Matching an ionisation energy specification within films that contain cadmium

This memo reports a search among 8 films that contain cadmium for one with an ionisation energy of 5.945 eV, to within 0.040 eV. Candidates are calculated one after another with r2SCAN+D4 using VASP. The crystal structures had been relaxed with r2SCAN before these calculations. From earlier calculations, the band gap of each candidate is:

```
candidate	crystal structure	film	band gap (eV)
CdSe(10-10)	wurtzite	7.5 Å	1.73
CdP2(010)	Pna2_1	11.0 Å	1.09
CsCdBr3(10-10)	P6_3/mmc	19.8 Å	3.66
HgCdTe2(110)	Pmc2_1	11.9 Å	1.09
MgCdS2(11-20)	R3m	8.1 Å	2.90
ZnCd2SeS2(100)	I-4m2	8.1 Å	1.95
Cd2TeSe(100)	P4/nmm	8.3 Å	1.32
CdTe(10-10)	wurtzite	15.9 Å	1.55
```

As earlier results for films that contain cadmium show, a larger band gap usually means a higher ionisation energy. Candidates are chosen with this in mind.

1. A first calculation for CdTe(10-10) returns 5.538 eV.
2. Too low. Moving to a larger band gap, the next candidate is ZnCd2SeS2(100) (1.95 eV), which gives 5.972 eV.

The crystal meets the requirement, so no further candidates are checked. Total: two runs.